At what biaxial strain in the (0001) plane does the band gap of GaSe (R3m) reach 1.71 eV, within 0.04 eV? This is determined by calculations with r2SCAN in GPAW. Before these calculations, the structures were relaxed with r2SCAN+D3(BJ), which is not the method used here. The runs are restricted to the settings -2, -1, 0, +1 and +2 %. Intermediate values cannot be computed.

Starting at -1 %, the result is 1.62 eV. The value is too low, but a single run does not indicate the direction. A second run at 0 % gives 1.47 eV. A linear estimate through the two latest runs gives about -1.6 %. The run at the nearest setting, -2 %, yields 1.72 eV. This value meets the tolerance, and no further runs are needed.